**Selecting from crystals that contain nitrogen by mean nearest-neighbour distance**

With PBE in GPAW 26.7.0, the mean nearest-neighbour distance of 9 crystals that contain nitrogen is calculated in turn to find one within 0.010 Å of 1.953 Å.

The table lists the known mean atomic mass of every candidate.

```
candidate	mean atomic mass (u)
Al2InN3 (P-3m1)	35
ScBe2N2Cl (P-6m2)	21
HfWCN (R3m)	97
RbScCuN2 (P-4m2)	44
ScAlGaN3 (P3m1)	31
ZrTiN2 (P4/nmm)	42
LiAgPbN2 (P-4m2)	70
Y2Al3BN6 (P3m1)	29
Al3WN2 (Imm2)	49
```

Among crystals that contain nitrogen, a higher mean atomic mass mostly goes with a larger mean nearest-neighbour distance, according to earlier results. The search uses this.

1. The first candidate is HfWCN, with a mean nearest-neighbour distance of 2.208 Å.
2. This is above the target. A candidate with a lower mean atomic mass should help, and Al3WN2 has one, at 49 u. Its result is 1.996 Å.
3. Linear estimate from the last two results: a mean atomic mass of about 39 u. Next is ZrTiN2, nearest at 42 u, giving 2.132 Å.
4. Moving to ZrTiN2 took the result away from the target, so the mean atomic mass is only a rough guide. The search goes on. To bring the value down toward the target, we pick a crystal with a lower mean atomic mass, namely ScBe2N2Cl with 21 u. It yields 1.951 Å.

The search therefore ends here with the crystal sought.